### Finding the biaxial strain in the (0001) plane that gives Ta2N (P-31m) the mean nearest-neighbour distance we want

This example shows how to search for the biaxial strain in the (0001) plane that brings the mean nearest-neighbour distance of Ta2N (P-31m) to 2.170 Å, within 0.001 Å. Each run is a PET-OMat-S calculation in UPET. We are limited to a fixed set of settings here, namely -1.5, -0.75, 0, +0.75 and +1.5 %, so no other values can be chosen.

Our first calculation is at 0 %. The result is 2.157 Å.

At the moment the value is too low. It helps to recall that stretching a crystal usually moves its atoms apart. Following this, we choose +0.75 %, and the result is 2.163 Å.

Fitting a straight line to the last two runs puts the target at about +1.63 %. Running at the nearest available setting, +1.5 %, we obtain 2.169 Å.

The result is close enough to the target value of 2.170 Å, so no further runs are needed.